My aim was to find a crystal among 12 films with (0001) faces with a work function of 5.00 eV, allowing a deviation of 0.07 eV. Each candidate was calculated separately with PBEsol in VASP 6.6.1. The following table shows the mean nearest-neighbour distance of the candidates, as known from earlier calculations.

| candidate | crystal structure | film | mean nearest-neighbour distance (Å) |
|---|---|---|---|
| TaCo3(0001) | – | 10 Å, Co at the surface | 2.4829 |
| CrSi2(0001) | P6_222 | 8.4 Å | 2.3790 |
| NbSi2(0001) | P6_222 | 4.4 Å | 2.5423 |
| In(0001) | P6_3/mmc | 5.4 Å | 3.3024 |
| Sb(0001) | R-3m | 11.0 Å | 2.9223 |
| Mg9Zn6Sn5(0001) | – | 13 Å, Zn at the surface | 2.9000 |
| Zr2Ti11(0001) | – | 12 Å, Zr at the surface | 2.6837 |
| Ni(0001) | hcp | 10.0 Å | 2.4318 |
| Y(0001) | hcp | 11.1 Å | 3.4294 |
| Ni3Sn(0001) | P6_3/mmc | 6.3 Å | 2.5250 |
| MoSi2(0001) | P6_222 | 6.6 Å | 2.5132 |
| AlRh3(0001) | P6_3/mmc | 8.6 Å | 2.6054 |

I chose the next candidate based on earlier results for films with (0001) faces, where a larger mean nearest-neighbour distance usually comes with a smaller work function.

1. The first candidate I calculated was Ni3Sn(0001), and its work function came out as 4.80 eV.
2. To bring the result up, I went to Ni(0001), which has a smaller mean nearest-neighbour distance (2.4318 Å). Its result was 5.23 eV.
3. A linear estimate from the last two results pointed to a mean nearest-neighbour distance of about 2.4817 Å. I picked TaCo3(0001), with 2.4829 Å, as the closest remaining crystal and obtained 5.01 eV.

This crystal is the one I was looking for, so the search ended there.